It is to be determined which of 11 crystals of space group Cm that contain arsenic reaches a mean nearest-neighbour distance of 2.6004 Å, with a tolerance of 0.0200 Å. The calculations are run one candidate at a time in SIESTA, with PBEsol+D3(BJ).

Known values of mean atomic mass for all candidates are given in the following table.

```
candidate	mean atomic mass (u)
Bi4AsTe3SeBr	145
AlGa6As5N2	61
GaIn4Sb2As3	100
Al3In2Sb2As3	78
AlGaIn4As5P	80
Bi4AsTeSe3Br	136
AlGa6As5P2	63
Al5Sb2As3	60
In5Sb2As3	104
GaIn4Sb3As2	104
AlIn4BAs5P	75
```

The candidates were chosen with the help of a trend seen in earlier results for crystals of space group Cm that contain arsenic: where the mean atomic mass is higher, the mean nearest-neighbour distance is mostly larger as well.

A first calculation for AlGa6As5N2 yields 2.1886 Å.

Too low a value is found, so the search moves to a higher mean atomic mass. For In5Sb2As3, with 104 u, 2.6623 Å is obtained.

The linear estimate from the last two results is a mean atomic mass of about 98 u. The remaining candidate nearest to that is GaIn4Sb2As3, at 100 u, and it gave 2.5955 Å.

The search is complete at this point. The crystal sought is this one, found after three runs.